For MgZnO2 (P-4m2), we want the biaxial strain in the (001) plane that gives a volume per atom of 12.289 Å³ within 0.009 Å³. Calculations with PBE+D4 in CP2K settle this. We can run the calculations at -2, -1, 0, +1 and +2 %, and at no other settings.

At 0 %, the first result is 12.223 Å³. The current result is too low. We know that stretching a crystal usually gives it more volume, so we move to +1 %, and the value there is 12.262 Å³. A straight line through the two latest results hits the target at about +1.7 %. The closest setting is +2 %, with a result of 12.286 Å³. This meets the target of 12.289 Å³ within the tolerance, so no further runs are needed. In total the search took three runs.

All of the runs mentioned so far are collected below in the order they were made.

```
strain (%)  volume per atom (Å³)
0                         12.223
1                         12.262
2                         12.286
```